Films that contain germanium: selection by ionisation energy

Among 15 films that contain germanium, a crystal is sought whose ionisation energy is 5.083 eV, within 0.100 eV. Each candidate is calculated in turn with PBE, using VASP 6.6.1. For each candidate, previous calculations provide the band gap, as shown below.

| candidate | crystal structure | film | band gap (eV) |
|---|---|---|---|
| GeSn2Te2Se(11-20) | P3m1 | 4.3 Å | 0.9 |
| Si2GeSn(11-20) | P3m1 | 6.2 Å, H-capped | 2.0 |
| Cu2GeS3(010) | Cc | 17.0 Å | 0.3 |
| Si4GeSn(100) | Imm2 | 6.0 Å, H-capped | 1.1 |
| SiGe2Sn(11-20) | R3m | 6.3 Å, H-capped | 1.2 |
| GeSn(110) | zinc blende | 8.6 Å, H-capped | 0.5 |
| GeSn2C(11-20) | R3m | 6.0 Å | 0.2 |
| ZnGeO3(11-20) | R3c | 10.2 Å | 1.1 |
| HfGeO4(100) | I-4m2 | 3.9 Å | 3.1 |
| Ge4Se5S3(100) | C2 | 10.2 Å | 1.3 |
| In2Ge2O7(110) | C2/m | 15.9 Å | 1.5 |
| SiGe5(010) | Imm2 | 6.1 Å, H-capped | 1.2 |
| SiGe3Sn2(010) | Cm | 8.5 Å, H-capped | 0.9 |
| GeSn4C3(11-20) | R3m | 3.8 Å | 0.6 |
| AuGe2SbTe5(11-20) | P3m1 | 8.6 Å | 0.4 |

Previous calculations on films that contain germanium show a tendency for the ionisation energy to be higher when the band gap is larger, and this informs the selection.

For the first candidate, SiGe3Sn2(010), the ionisation energy is found to be 4.625 eV.

The result falls short of the target, so the search turns to a larger band gap. With SiGe2Sn(11-20), whose band gap is 1.2 eV, the value is 4.734 eV.

A straight line through the last two results puts the target at a band gap of about 2.2 eV. Of the candidates left, Si2GeSn(11-20) comes nearest (2.0 eV), and it gives 5.091 eV.

With the target at 5.083 eV, this result is close enough, and the search concludes with this crystal.